The volume per atom of AlNi (R-3m) depends on the biaxial strain in the (0001) plane. The aim is a value of 12.71 Å³, within 0.02 Å³. The runs use PET-OMat-S in UPET. Calculations are available only at -0.8, 0, +0.8 and +1.6 %.

At 0 %, the first run gives 12.55 Å³. A result that is too low calls for a change of setting. The change is chosen because stretching a crystal usually gives it more volume. +0.8 % is taken next. It yields 12.70 Å³. The target of 12.71 Å³ is reached within the tolerance. The search ends after two runs.